We seek a crystal among 8 crystals that contain aluminium with a minimum direct gap of 2.94 eV, within 0.10 eV. The minimum direct gap is computed for one candidate at a time. The calculations use PBEsol in VASP 6.6.1. Each candidate's mean nearest-neighbour distance was calculated before. The values are listed here.

```
candidate,mean nearest-neighbour distance (Å)
Sc2AlGa2N5 (C2/m),2.064
AlIn2As3 (Cm),2.543
ZrAl2O5 (Cmcm),1.887
Al4SeCN2 (I-42m),1.998
Al4Sb3P (P-4m2),2.573
Al3In2AsP4 (Imm2),2.409
La5AlO9 (R3),2.161
Mg3Al2O6 (R3m),1.920
```

Among crystals that contain aluminium, a larger mean nearest-neighbour distance mostly goes with a smaller minimum direct gap. Earlier results show this. We use it to pick the next candidate.

The search begins with AlIn2As3. It gives 0.30 eV. This is too low. So a crystal with a smaller mean nearest-neighbour distance comes next. That is La5AlO9, with a mean nearest-neighbour distance of 2.161 Å. It gives 3.87 eV. The value is too high. We choose Al3In2AsP4, whose mean nearest-neighbour distance is larger, at 2.409 Å. It returns 1.38 eV. Result: no crystal found. According to the rule that guided the search, the mean nearest-neighbour distance should fall between 2.161 Å and 2.409 Å. The untried candidates all lie outside this range. The nearest value came from La5AlO9, with 3.87 eV. In total, three runs were made.